The target is a density of 6.107 g/cm³ for BaCu2O2 (I4_1/amd), within 0.005 g/cm³. The setting to vary is strain along [100] under uniaxial stress. Each run uses PBEsol in VASP 6.6.1. The settings at which a calculation may be performed are restricted to -1, 0, +1 and +2 %.

A first calculation at 0 % gives 6.139 g/cm³.
So far the result was too high. It is known that stretching a crystal usually lowers its density. That pointed to +1 % as the next setting. The run gave 6.107 g/cm³.
The target is met within the tolerance. That ends the search after two runs.